## Searching among crystals of space group Pmn2_1 for a chosen mean nearest-neighbour distance

Calculations with MACE-MPA-0 in MACE are made one candidate at a time, to find which of 10 crystals of space group Pmn2_1 has a mean nearest-neighbour distance of 1.9506 Å, within 0.0200 Å. The table below lists the mean atomic mass of each candidate, known beforehand.

| candidate | mean atomic mass (u) |
|---|---|
| Ti2Ni2SiGe | 52 |
| BaMgB8 | 25 |
| TaIrO4 | 73 |
| Al3Ga3As4P2 | 54 |
| Ni4SiGe | 56 |
| Co2SeC | 52 |
| LaTi2AlO6 | 36 |
| FePdB2 | 46 |
| Li2CdGeO4 | 33 |
| Fe3NiB4 | 34 |

Previous results offer a hint for crystals of space group Pmn2_1: where the mean atomic mass is higher, the mean nearest-neighbour distance is mostly larger too.

First up is Al3Ga3As4P2, with a result of 2.4337 Å.

Too high, then. Next is BaMgB8, whose mean atomic mass of 25 u is lower, and it yields 1.8852 Å.

By a linear estimate from the last two results, the target lies near a mean atomic mass of 28 u. The closest remaining candidate is Li2CdGeO4, at 33 u, which yields 1.8897 Å.

To bring the value up, a crystal with a higher mean atomic mass is chosen: LaTi2AlO6, at 36 u. It gives 1.9470 Å.

That matches the target of 1.9506 Å, so this crystal is the one sought.